Adjusting the pressure to set the Fermi velocity of V2GeSn (Pmmm)

The search concerned V2GeSn (Pmmm): at which pressure would its Fermi velocity be 3.70 ×10⁵ m/s, within 0.01 ×10⁵ m/s? It was carried out with BLYP in VASP 6.6.1. The calculations started from structures that had already been relaxed with PBEsol. No settings other than 0, 4, 8 and 12 GPa could be used for the runs.

At 0 GPa, the first calculation yielded 3.50 ×10⁵ m/s. The opening run sat at the limit of the available settings and fell short of the target. With every remaining setting lying on one side, 4 GPa followed and gave 3.62 ×10⁵ m/s. By a linear estimate through the last two points, the target lay at about 6.7 GPa. At 8 GPa, the nearest setting that could be used, the result was 3.70 ×10⁵ m/s. This result met the target of 3.70 ×10⁵ m/s within the tolerance, which ended the search after three runs.